Identifying a crystal with a given longitudinal speed of sound among crystals of space group Pnnm

We search 14 crystals of space group Pnnm for one with a longitudinal speed of sound of 5.715 km/s within 0.100 km/s, calculating longitudinal speed of sound with PET-MAD-S 1.6 in UPET for one candidate at a time. For each candidate, the mean nearest-neighbour distance is available from earlier calculations and is given in the table below.

| candidate | mean nearest-neighbour distance (Å) |
|---|---|
| Mg3Al2S6 | 2.307 |
| Zn2C | 2.033 |
| RuAs2 | 2.457 |
| RuP2 | 2.274 |
| FeTe2 | 2.551 |
| VMoN2 | 2.105 |
| RuSb2 | 2.652 |
| OsAs2 | 2.459 |
| TiMoN2 | 2.153 |
| RuBi2 | 2.724 |
| ZrMoN2 | 2.235 |
| FeAs2 | 2.356 |
| FeS2 | 2.204 |
| TaMoN2 | 2.205 |

The selection is guided by earlier results for crystals of space group Pnnm: in these, the longitudinal speed of sound mostly falls as the mean nearest-neighbour distance rises. The first calculation, for FeTe2, yields 4.880 km/s. The result is too low. Next is a crystal with a smaller mean nearest-neighbour distance: RuAs2, with 2.457 Å. It gives 6.046 km/s. From a linear fit to the last two results, the target corresponds to a mean nearest-neighbour distance near 2.484 Å. OsAs2, at 2.459 Å, is calculated next: 5.585 km/s. The search ends without a match. Based on the results so far and the rule guiding the search, the sought crystal should have a mean nearest-neighbour distance between 2.457 Å and 2.459 Å, but none of the untried candidates falls in this range. The closest result is that of OsAs2, with 5.585 km/s.